## Finding a crystal with a chosen effective electron mass among crystals of three elements

Which of 9 crystals of three elements has an effective electron mass of 0.26 mₑ, within 0.02 mₑ? The effective electron mass is calculated with r2SCAN in the unnamed plane-wave code, one candidate at a time. Earlier calculations give the band gap of each candidate, listed below.

| candidate | structure | band gap (eV) |
|---|---|---|
| Ca5MgSe6 | Cm | 3.529 |
| LuGaO3 | R3 | 3.740 |
| NaAlO2 | P4_12_12 | 4.423 |
| MgZn4S5 | Imm2 | 2.900 |
| Li3PS4 | I-42m | 3.272 |
| Si3GeO8 | C2/m | 4.901 |
| YGa2N3 | Cmcm | 1.200 |
| InCu7O4 | C2/m | 0.508 |
| Si3SnO8 | P-4m2 | 4.305 |

The choice is guided by earlier results for crystals of three elements: in these, a larger band gap mostly accompanies a larger effective electron mass.

The search begins with Si3SnO8. Its effective electron mass is calculated as 0.75 mₑ. Since the result is too high, YGa2N3 is chosen next for its smaller band gap of 1.200 eV. The result is 0.41 mₑ. The result exceeds the target, so the search turns to a smaller band gap. With InCu7O4, whose band gap is 0.508 eV, the value is 0.20 mₑ. Status: no match. Wanted band gap: between 0.508 eV and 1.200 eV, as inferred from the results so far and the search rule. Untried candidates in that range: none. Closest result: InCu7O4, 0.20 mₑ.